We searched for the pressure that gave Hf3TiO8 (P2/m) a lattice parameter c of 9.5278 Å, within 0.0050 Å. The calculations used PET-MAD-S 1.6 in UPET. Runs were possible only at 0, 1.5, 3 and 6 GPa.

A first run at 3 GPa came out at 9.4820 Å.

We had a value that was too low. The physics was clear: pressure usually shortens the lattice parameters. So 0 GPa came next. Its result was 9.5308 Å.

The target was 9.5278 Å, and this result fell within the tolerance. The search ended.

By interpolation, exactly 9.5278 Å corresponded to about 0.18 GPa.